**Matching a wanted density among crystals of three elements**

We have 12 crystals of three elements and want one with a density of 6.3 g/cm³, give or take 0.2 g/cm³. Each candidate gets its own LDA calculation in SIESTA 5.4.2.

Below, each candidate appears with its known mean atomic mass.

```
candidate	mean atomic mass (u)
CaMgSe2 (C2/m)	55.58
Al2PbO4 (Ama2)	46.45
Si4GeC3 (P-43m)	27.63
PdPtS4 (P2/m)	71.62
SnPb3S4 (Cmmm)	108.57
SrSiO3 (cubic perovskite)	32.74
Ta3WC4 (Pmmm)	96.84
ZrPtSi2 (Pmn2_1)	85.62
CaPbSe2 (R-3m)	101.31
ZnPbTe2 (P-4m2)	131.94
BaZnF4 (R-3m)	46.45
Al3GaO6 (R-3)	24.67
```

For crystals of three elements, earlier results link the two properties: where the mean atomic mass is higher, the density is mostly higher too. That pattern steers the search.

1. We begin with SnPb3S4, which gives 7.2 g/cm³.
2. To bring the value down, we try CaPbSe2, with a mean atomic mass of 101.31 u, which is lower. It returns 6.3 g/cm³.

With that, the search finds its crystal and ends.